Screening films that contain magnesium by surface energy

We now seek, among 8 films that contain magnesium, a crystal with a surface energy of 0.30 J/m², allowing 0.04 J/m². The surface energy is obtained with PET-OMAD-S in UPET for one candidate after another. The following table gives, for each candidate, the mean nearest-neighbour distance obtained in earlier calculations.

```
candidate        crystal structure    film  mean nearest-neighbour distance (Å)
MgC2(001)                   I4/mmm  14.1 Å                               1.5654
Mg2Zn2Te3S(010)                 Cm   4.3 Å                               2.4446
MgScGaO4(11-20)                R3m   5.0 Å                               1.9318
MgS(001)                 rock salt  10.4 Å                               2.5473
MgCdTe2(11-20)                 R3m  13.9 Å                               2.7633
LaMg3(110)                   Fm-3m   7.9 Å                               3.1593
Mg2ZnSi2(001)                 P2/c  10.0 Å                               2.5480
MgZn2O3(11-20)                P3m1   4.8 Å                               1.8894
```

Earlier results for films that contain magnesium show that those with a larger mean nearest-neighbour distance mostly have a lower surface energy. This guides the choice of the next candidate.

Starting with MgZn2O3(11-20), we find a surface energy of 1.21 J/m².

To bring the value down, we move to a larger mean nearest-neighbour distance and take MgCdTe2(11-20), at 2.7633 Å. The calculation gives 0.30 J/m².

This crystal is therefore the one we were looking for.